Finding the pressure that gives BaO (rock salt) a chosen lattice parameter a

The question is which pressure brings the lattice parameter a of BaO (rock salt) to 5.51 Å within 0.01 Å. It is answered by runs with r2SCAN in VASP. Results can be obtained at 0, 1.5, 3 and 6 GPa only.

The search begins at 0 GPa, which gives 5.54 Å.
So far the value is too high. It is known that pressure usually shortens the lattice parameters. This points to 1.5 GPa as the next setting. The result is 5.51 Å.
This is within the tolerance. The search ends.